# Finding the pressure at which In2TeC (R-3m) has the required mean nearest-neighbour distance

PET-OMAD-S calculations in UPET 0.3.1 are used to find at which pressure the mean nearest-neighbour distance of In2TeC (R-3m) equals 2.5855 Å, within 0.0010 Å. The accessible settings are limited to 0, 0.5, 1 and 1.5 GPa, and no intermediate values can be run.

The search starts at 0 GPa, which gives 2.5878 Å. Physically, pressure usually brings the atoms closer together. The value so far being too high, the next run uses 0.5 GPa and produces 2.5828 Å. Since 0 GPa and 0.5 GPa are adjacent settings whose results enclose the target of 2.5855 Å, no further setting can be tried, and neither result is within the tolerance. The closest value is 2.5878 Å, from 0 GPa. By linear interpolation, the target would be reached at about 0.23 GPa.